Which of 15 crystals of space group R3m has an elastic constant C33 of 289.9 GPa, within 10.0 GPa? We calculate the elastic constant C33 one candidate at a time with PET-OMat-S in UPET.

Earlier calculations give the volume per atom for every candidate, as the following table shows.

| candidate | volume per atom (Å³) |
|---|---|
| Al2GaIn2N5 | 12.95 |
| Fe2CoNi2 | 11.14 |
| GaAg3Au3Sb | 18.99 |
| Ga4In4Bi3SbAs4 | 31.10 |
| NbSi4C5 | 11.26 |
| Si2Ge2PbC5 | 12.68 |
| Fe2CoPt | 12.84 |
| Sc3HfCu8 | 15.02 |
| NiCu2Ag3Sn2 | 16.74 |
| TaWMoC2 | 12.15 |
| In4Sb2AsP | 32.21 |
| MgZn3CdTe5 | 31.87 |
| NiAgAsBr | 20.16 |
| Cd8TeSe4S3 | 29.21 |
| Ga7Sb6P | 28.67 |

We choose candidates using a trend from earlier results for crystals of space group R3m: where the volume per atom is larger, the elastic constant C33 is mostly lower. First comes MgZn3CdTe5, with a result of 73.8 GPa. The result is too low. Next comes NiAgAsBr, whose volume per atom is smaller at 20.16 Å³, and it yields 104.5 GPa. Since the value is too low, we try Fe2CoNi2, which has a smaller volume per atom (11.14 Å³). It gives 333.7 GPa. From the last two points, a straight line gave about 12.86 Å³ for the volume per atom at the target. Fe2CoPt, with 12.84 Å³, was nearest among those left and gave 283.2 GPa. That makes this crystal the one we want, and we stop here.